# Picking one of the crystals that contain aluminium by its band gap

The task was to find a crystal with a band gap of 4.1 eV, within 0.3 eV, among 14 crystals that contain aluminium. Calculations used PBE0@PBE in GPAW, one crystal after another. The geometries came from an earlier relaxation with r2SCAN. We already had the mean atomic mass of all candidates. Here it is.

```
candidate     structure  mean atomic mass (u)
Al2SiO5             P-1                 20.26
Al4As3P              Cm                 45.46
NaMgAlSe3          C2/c                 51.87
Al2SiO5            C2/c                 20.26
AlN            P6_3/mmc                 20.49
Al2GaN3            C222                 27.62
AlGaIn2S6            P1                 51.87
Al2GaAs3           P3m1                 58.08
AlGa5N6            P31m                 38.30
Al3InN4              Pm                 31.47
Al2Ga2SbAs2P       Fmm2                 62.00
Ga3AlAs4           P3m1                 66.98
LuY3Al2O9          P31m                 42.64
Al4SbAs2P          P3m1                 51.31
```

Among crystals that contain aluminium, a higher mean atomic mass had mostly gone with a smaller band gap in earlier results. We used this to choose. A first calculation on Al4As3P gave a band gap of 3.0 eV. The result was below the target. We chose AlGa5N6, whose mean atomic mass was lower at 38.30 u. It gave 4.2 eV. This was the one. It met the target of 4.1 eV, and the search ended after two runs.